Target minimum direct gap within crystals of space group P-62m

Goal: find which of 9 crystals of space group P-62m has a minimum direct gap of 0.698 eV, within 0.100 eV. The minimum direct gap is calculated for one candidate at a time with r2SCAN in the unnamed plane-wave code. The table gives the mean atomic mass of each candidate, known in advance.

```
candidate,mean atomic mass (u)
BaF2,58.44
Ba2H3Se6N,63.79
Sr2H3NO6,24.02
BaNaP,63.76
Zn6SeS5,52.63
Ca2H3NO6,16.10
Cd6SeS5,76.14
Mg6SeS5,32.09
Ba2H3NO6,32.31
```

For crystals of space group P-62m, earlier calculations found a smaller minimum direct gap mostly where the mean atomic mass is higher. The next candidate is picked on that basis.

First candidate: Ca2H3NO6, with a minimum direct gap of 3.917 eV.

The value lies above the target. A higher mean atomic mass is called for, and Zn6SeS5, at 52.63 u, gives 0.790 eV.

Close enough to 0.698 eV, so this crystal is the one looked for.